### Determination of the biaxial strain in the (100) plane at which AlIn2SbP2 (Imm2) attains a specified volume per atom

For AlIn2SbP2 (Imm2), runs with PBE in VASP 6.6.1 were used to locate the biaxial strain in the (100) plane that gives a volume per atom of 27.46 Å³ ± 0.04 Å³. The search is restricted to the computed settings, namely -0.75, 0, +0.75 and +1.5 %.

The run at +1.5 %, the first of the series, gives 28.03 Å³. As stretching a crystal usually gives it more volume, and the value obtained so far was too high, the search continued with +0.75 %. The result was 27.75 Å³. A straight line through the last two runs reaches the target at about −0.03 %. The nearest available setting is 0 %, which gives 27.46 Å³. The search therefore ends, having required three runs in total.